This search determined the share of As replaced by P at which the mean nearest-neighbour distance of AlAsO4 (I-4) equalled 1.67 Å within 0.01 Å, using PBEsol in VASP 6.6.1. The available settings were limited to 0, 25, 50, 75 and 100 %, and no runs were made at other values.

Starting at 75 %, the calculation returned 1.60 Å. The result fell short of the target, but one run alone did not indicate the direction. A second run at 100 % gave 1.57 Å. The straight line through the two most recent results crossed the target near 17 %. At 25 %, the nearest available setting, the result was 1.67 Å. The result lay within the tolerance around the target of 1.67 Å, so no further run was made.

The runs described above are listed below in the order in which they were made.

| share replaced (%) | mean nearest-neighbour distance (Å) |
|---|---|
| 75 | 1.60 |
| 100 | 1.57 |
| 25 | 1.67 |